The question is which biaxial strain in the (001) plane brings the volume per atom of SrRuO3 (I4/mcm) to 11.792 Å³ within 0.020 Å³. It is answered by runs with r2SCAN in VASP 6.6.1. The available settings are limited to -3, -2, -1 and 0 %.

At 0 %, the first calculation gives 12.189 Å³. So far the value is too high. It is known that stretching a crystal usually gives it more volume. This points to -1 % as the next setting. The result is 12.042 Å³. A linear estimate from the last two runs puts the target at about -2.7 %. The closest setting on offer is -3 %. It gives 11.779 Å³. This is within the tolerance of the target. The search ends with three runs in total.